Calculations with PBE in VASP 6.6.1 were used to find at which share of Ni replaced by Pt the lattice parameter b of Co4Ni3Cu5 (Pmm2) came to 4.2944 Å, within 0.0070 Å. Only the settings 0, 33.3, 66.7 and 100 % were open to calculation.

The search began at 0 %, where the calculation gave 4.1494 Å. At the outermost setting, the first run had returned a value below the target. The search continued on the one remaining side with 66.7 %, which gave 4.2442 Å.

The direction was right but the step too short, and a run further on, at 100 %, followed, giving 4.2975 Å. This met the tolerance, and the search stopped after three runs. Interpolated between the runs, 4.2944 Å itself would have been obtained at about 98.1 %.